### Biaxial strain in its plane and the electron affinity of Sb4Te3Se3 (single layer)

The aim is to find the biaxial strain in its plane at which the electron affinity of Sb4Te3Se3 (single layer) reaches 5.0 eV, within 0.1 eV. Calculations with PBE in VASP 6.6.1 are used to answer this. Runs can be carried out at -3, -1.5, 0, +1.5 and +3 %, and at no other settings.

The search begins at 0 %, where the result is 4.8 eV. This is below the target, and a single run does not show in which direction to move, so a second run is made at +3 %. It gives 5.2 eV. The last two runs, joined by a straight line, point to roughly +1.5 %. Since +1.5 % is the nearest setting available, it is calculated next and gives 5.0 eV. This lies within the tolerance, and the search ends.